### Searching among crystals that contain boron for a given transverse speed of sound

The task is to find, among 11 crystals that contain boron, a crystal whose transverse speed of sound is 2.68 km/s within 0.10 km/s. Each candidate is calculated in turn with MACE-MPA-0, using MACE. Earlier calculations have provided the mean nearest-neighbour distance for every candidate. These are collected in the following table.

| candidate | mean nearest-neighbour distance (Å) |
|---|---|
| YScB4 (Immm) | 2.10 |
| B3PN2 (Imm2) | 1.68 |
| Ga3InB2P6 (C2) | 2.15 |
| ZrZnB2O6 (R-3) | 1.54 |
| InBSbAs (Pmm2) | 2.31 |
| B3AsP2 (Cm) | 1.99 |
| Ni6Sn2B (P-62m) | 2.28 |
| Na3Al2AgB2S8 (C2) | 2.18 |
| GaBO3 (R-3c) | 1.51 |
| In3BN4 (P-43m) | 1.83 |
| Co2PdB (Pnma) | 2.09 |

In earlier results for crystals that contain boron, those with a larger mean nearest-neighbour distance have mostly had a lower transverse speed of sound, so we choose candidates with this in mind.

The first candidate is Ga3InB2P6, whose transverse speed of sound comes out at 3.20 km/s.

Since the value is too high, we choose Ni6Sn2B, with a larger mean nearest-neighbour distance of 2.28 Å, and obtain 2.09 km/s.

From a linear estimate, a mean nearest-neighbour distance of about 2.21 Å should hit the target. Of the remaining crystals, Na3Al2AgB2S8 is closest at 2.18 Å, and its result is 2.77 km/s.

So this is the crystal we were seeking, and no further candidates need be examined.